## On the pressure at which Ba2NbBiO6 (P4/mmm) attains a set mean nearest-neighbour distance

At which pressure does the mean nearest-neighbour distance of Ba2NbBiO6 (P4/mmm) come to 2.2613 Å, within 0.0030 Å? Calculations with MACE-MPA-0, run in MACE 0.3.16, are used to answer this. Calculations are possible at 0, 2.5, 5, 7.5 and 10 GPa and at no other setting.

First, 10 GPa is tried, giving 2.2321 Å.

So far the result is too low. It is known that pressure usually brings the atoms closer together. The next setting was therefore 7.5 GPa, which gave 2.2426 Å.

A linear estimate from the last two runs puts the target near 3.0 GPa. The closest setting available is 2.5 GPa, which gives 2.2670 Å.

A run at 5 GPa follows, between 2.5 GPa and 7.5 GPa, whose results enclose the target. It gives 2.2541 Å.

A target of 2.2613 Å falls between the results of the adjacent settings 2.5 GPa and 5 GPa. Both miss the tolerance. The best available is 2.5 GPa, at 2.2670 Å. The target is reached at about 3.6 GPa on a straight line between the two results.

For reference, the runs are tabulated below in the order in which they were made.

\begin{tabular}{lr}
\hline
pressure (GPa) & mean nearest-neighbour distance (Å) \\
\hline
10 & 2.2321 \\
7.5 & 2.2426 \\
2.5 & 2.2670 \\
5 & 2.2541 \\
\hline
\end{tabular}